The task is to find the pressure at which LiNbS2 (P6_3/mmc) has an electronic permittivity of 12.15, within 0.01. The calculations are carried out with PBE in VASP 6.6.1. The runs are restricted to 0, 2, 4 and 8 GPa, and no other settings can be used.

At 0 GPa, the first calculation gives 12.03.

At the extreme setting the value is too low. With no setting further out to try, the search has to continue on the opposite side, and 4 GPa is the next candidate. Its result is 12.15.

The target of 12.15 is met within the tolerance, and the search ends here.